The share of Ba replaced by Cs at which the lattice parameter c of BaSn2 (P-3m1) reaches 5.65 Å, within 0.01 Å, was determined from PBEsol calculations performed with GPAW 26.7.0. Runs can be performed only at the settings 0, 11.11, 16.67 and 25 %, and no intermediate values are accessible.

The first calculation, performed at 0 %, yielded 5.44 Å.

The first run was performed at an end of the range of settings and fell short of the target. The remaining candidates therefore lay on one side only, and the calculation was repeated with 16.67 %, giving 5.60 Å.

A straight line through the last two runs reaches the target at about 21.9 %. The nearest available setting, 25 %, gave 5.65 Å.

This result agrees with the target within the tolerance, so that no further runs were required.